For TiVO4 (Cmmm), the biaxial strain in the (100) plane is varied until the density comes within 0.009 g/cm³ of 4.547 g/cm³. All runs use PBEsol in Quantum ESPRESSO. The settings that can be computed are -2.4, -1.6, -0.8 and 0 %.

At 0 %, the first result is 4.492 g/cm³. The last result was too low. The choice of the next setting follows from the fact that stretching a crystal usually lowers its density. That setting is -0.8 %. It yields 4.552 g/cm³. The result meets the target within the tolerance. No further runs are needed.